## Share of Te replaced by Se as a route to a target lattice parameter a in GaTe (single layer)

Calculations with PBE in VASP are used to find at which share of Te replaced by Se the lattice parameter a of GaTe (single layer) comes to 3.8828 Å, within 0.0200 Å. Runs could be performed at 0, 33.3, 66.7, 83.3 and 100 % and at no other settings.

The search begins at 0 %, which gives 4.1415 Å. With the first run placed at the extreme end of the range and its result too high, the search could only move in one direction. 66.7 % was therefore tried next, giving 3.9327 Å. A straight line through the last two runs reaches the target at about 83 %. The nearest available setting is 83.3 %, which gives 3.8761 Å. The result falls within the tolerance, which concluded the search.